## Selecting among crystals of space group P4/nmm by elastic constant C44

The task is to find which of 14 crystals of space group P4/nmm has an elastic constant C44 of 93.46 GPa, within 3.00 GPa. The elastic constant C44 is calculated for one candidate at a time with PET-OMat-S in UPET.

The following table lists the volume per atom for each candidate, taken from earlier calculations.

```json
[
  {"candidate": "CoRu", "volume per atom (Å³)": 12.4},
  {"candidate": "YMnC", "volume per atom (Å³)": 15.0},
  {"candidate": "CoNiPd4", "volume per atom (Å³)": 13.9},
  {"candidate": "SmBiTe", "volume per atom (Å³)": 31.3},
  {"candidate": "Cr4AlGa", "volume per atom (Å³)": 12.7},
  {"candidate": "ZrBrCl", "volume per atom (Å³)": 24.0},
  {"candidate": "CaMnZn", "volume per atom (Å³)": 21.5},
  {"candidate": "CoAg2Sn", "volume per atom (Å³)": 17.0},
  {"candidate": "LaZn2GaAs", "volume per atom (Å³)": 20.6},
  {"candidate": "TaRh", "volume per atom (Å³)": 16.3},
  {"candidate": "SrClF", "volume per atom (Å³)": 20.4},
  {"candidate": "CaClF", "volume per atom (Å³)": 17.7},
  {"candidate": "BaClF", "volume per atom (Å³)": 24.3},
  {"candidate": "RuWN", "volume per atom (Å³)": 11.6}
]
```

Earlier results for crystals of space group P4/nmm show that those with a larger volume per atom mostly have a lower elastic constant C44. The search uses this to choose the next candidate. The first run, for SmBiTe, yields an elastic constant C44 of 21.07 GPa. Since the value is below the target, a crystal with a smaller volume per atom is chosen next. This is CaMnZn, at 21.5 Å³, and it gives 23.62 GPa. The result is too low, so the next candidate has a smaller volume per atom: Cr4AlGa, with 12.7 Å³. It gives 93.04 GPa. This crystal meets the target of 93.46 GPa, found after three runs.